To find which of 11 crystals that contain rhodium comes within 0.07 eV/atom of a formation energy of -1.22 eV/atom, I ran PBE+U in VASP for one candidate at a time.

Below is the mean atomic mass of each candidate, which is already known.

<table>
<tr><th>candidate</th><th>structure</th><th>mean atomic mass (u)</th></tr>
<tr><td>EuRhBC</td><td>P4_1</td><td>69</td></tr>
<tr><td>Eu3Rh8B6</td><td>Fmmm</td><td>79</td></tr>
<tr><td>Fe2AgRh3O8</td><td>R3m</td><td>47</td></tr>
<tr><td>CaCrRhO4</td><td>P2_12_12_1</td><td>37</td></tr>
<tr><td>EuRh9Ge4</td><td>I4/mcm</td><td>98</td></tr>
<tr><td>EuRh6Ge4</td><td>P-6m2</td><td>96</td></tr>
<tr><td>Eu3Rh2Si2</td><td>Pbcm</td><td>103</td></tr>
<tr><td>NaMnRhF6</td><td>P4_2nm</td><td>33</td></tr>
<tr><td>Eu2Rh3Pb5</td><td>Cmc2_1</td><td>165</td></tr>
<tr><td>EuRh3Ge7</td><td>R-3c</td><td>88</td></tr>
<tr><td>Eu2Ag7Rh3</td><td>P2/m</td><td>114</td></tr>
</table>

For crystals that contain rhodium, earlier results show a higher formation energy mostly in those with a higher mean atomic mass. The search follows this.

The first candidate is NaMnRhF6, with a formation energy of -2.53 eV/atom. The value is too low, so a higher mean atomic mass is needed. EuRh9Ge4, at 98 u, gives -0.41 eV/atom. The linear estimate from the last two results is a mean atomic mass of about 73 u. The closest remaining candidate is EuRhBC, at 69 u, giving -0.12 eV/atom. Contrary to expectation from mean atomic mass, the result for EuRhBC lies further from the target. The search continues with another candidate. Since the value is too high, the next choice is CaCrRhO4, whose mean atomic mass is lower at 37 u. The result is -1.96 eV/atom. A straight line through the last two results puts the target at a mean atomic mass of about 50 u. Of those left, Fe2AgRh3O8 comes nearest (47 u), and it gives -1.21 eV/atom. That meets the target of -1.22 eV/atom, and the search stops after five runs.